My aim was to find the biaxial strain in the (0001) plane for which the density of Cu3TeS3Cl (R3m) comes to 4.693 g/cm³ with an accuracy of 0.009 g/cm³. I did this with PBEsol in VASP 6.6.1. Runs were possible only at 0, +1, +2 and +3 %, so I had to choose from these values.

I began with a run at +1 %, which gave 4.759 g/cm³.
Because stretching a crystal usually lowers its density, and my value was too high, I tried +2 % next and obtained 4.698 g/cm³.
The result is within the tolerance, which ended the search after two runs.